## The work function of films that contain cadmium: selecting a candidate with a desired value

Among 14 films that contain cadmium, a crystal is sought with a work function of 4.645 eV, within a tolerance of 0.030 eV. The work function of each candidate is calculated in turn with PBEsol, using GPAW. Earlier calculations provide the mean nearest-neighbour distance for every candidate, as given in the following table.

\begin{tabular}{lrrr}
\hline
candidate & crystal structure & film & mean nearest-neighbour distance (Å) \\
\hline
Mn2CdSi(110) & P4/mmm & 7.7 Å & 2.49 \\
MgCdAg(001) & – & 10 Å, Cd at the surface & 2.83 \\
CdSn2As2(11-20) & R-3m & 6.1 Å & 2.69 \\
Al2Cd(100) & – & 7 Å, Cd at the surface & 2.77 \\
MnCdSeS(11-20) & R3m & 7.6 Å & 2.47 \\
Cd3Ge2(111) & – & 13 Å, Ge at the surface & 2.96 \\
Zr2Hf2ZnCd(110) & – & 9 Å, Cd at the surface & 2.82 \\
LiGa4CdIr2(110) & – & 8 Å, Cd at the surface & 2.59 \\
Ca3Al5Cd2Si5(11-20) & – & 10 Å, Cd at the surface & 2.63 \\
CdO(110) & rock salt & 10.0 Å & 2.27 \\
Li2CdAg(100) & F-43m & 4.6 Å & 2.78 \\
CdAu(11-20) & WC type & 6.1 Å & 2.69 \\
Ta5Ga9Cd6(100) & – & 10 Å, Cd at the surface & 2.73 \\
Mg2Zr9Cd(111) & – & 8 Å, Mg at the surface & 3.03 \\
\hline
\end{tabular}

The choice is guided by a trend in earlier results for films that contain cadmium: those with a larger mean nearest-neighbour distance mostly show a smaller work function.

For Ta5Ga9Cd6(100), the first candidate, the calculation yields 4.465 eV. The result lies below the target. A candidate with a smaller mean nearest-neighbour distance is therefore selected, namely Ca3Al5Cd2Si5(11-20), at 2.63 Å, and its calculation yields 4.659 eV. This crystal is therefore the one sought, and the search ends.